In this protocol the minimum direct gap of 13 crystals of space group Pm is calculated one crystal after the other with rev-vdW-DF2 in VASP until one of them reaches 0.70 eV within 0.07 eV. For each candidate, the volume per atom is already known from previous calculations, as the table shows.

| candidate | volume per atom (Å³) |
|---|---|
| Al3B5N8 | 10.660 |
| GeSb2Te3Se | 29.931 |
| W3MoTe2Se6 | 21.886 |
| Al8Se7S | 24.657 |
| SnPb3O4 | 19.188 |
| Ge8Te2Se3S3 | 23.795 |
| MoTeS | 21.767 |
| Au2C2SN2O | 17.825 |
| AlBN2 | 9.534 |
| Sn4SeS3 | 25.393 |
| Ge4SeS3 | 21.514 |
| Sn8Te2Se5S | 28.457 |
| CrMo3O12 | 12.508 |

Among crystals of space group Pm, a larger volume per atom has in earlier results mostly gone together with a smaller minimum direct gap. The search uses this to decide which candidate to try. The search starts with W3MoTe2Se6, whose minimum direct gap is calculated to be 1.00 eV. To bring the value down toward the target, a crystal with a larger volume per atom is chosen next: Al8Se7S, at 24.657 Å³, which gives 1.17 eV. For Al8Se7S the result departs from the target instead of approaching it, so the volume per atom cannot be all that matters. The search goes on from here. To bring the value down toward the target, a crystal with a larger volume per atom is chosen next: GeSb2Te3Se, at 29.931 Å³, which gives 0.31 eV. From the last two results on a straight line, the target lies at about 27.539 Å³ in volume per atom. The run on Sn8Te2Se5S (28.457 Å³) gives 0.75 eV. This crystal thus meets the target within the tolerance, which concludes the search after four runs.